Following the band gap of ZnO (zinc blende) as the share of Zn replaced by Cd changes, up to the target value

The question here is at which share of Zn replaced by Cd the band gap of ZnO (zinc blende) reaches 1.116 eV, within 0.040 eV, and we answer it with HSE06 calculations in VASP. Before any of this, the structures had been relaxed with a different method, PBE. We're limited here, because the only settings available for a run are 0, 25, 50, 75 and 100 %.

Beginning at 25 %, the result is 1.844 eV. Too high, but one run alone doesn't show the direction, so we try 75 % next and get 1.203 eV. That moved the right way but not far enough, so we go further, to 100 %, and get 0.991 eV. What we end up with is a target, 1.116 eV, caught between 75 % and 100 %, two adjacent settings whose results both miss it by more than the tolerance. Of the two, 75 % comes closer, giving 1.203 eV, and a linear estimate between them places the target at about 85 %.